The question here is at which strain along [11-20] under uniaxial stress the uniaxial stress of C (R-3m) reaches -4.959 GPa, within 1.000 GPa. We answer it with rVV10 calculations in VASP. Runs can be done at -1, -0.5, +0.5 and +1 %, but not at any setting in between or beyond.

Our starting point is -1 %, which gives -10.239 GPa. The value we have is too low, and we know that more stretching needs more tensile stress. That points us to -0.5 %. This run gives -5.054 GPa. This result is close enough, so no further runs are needed.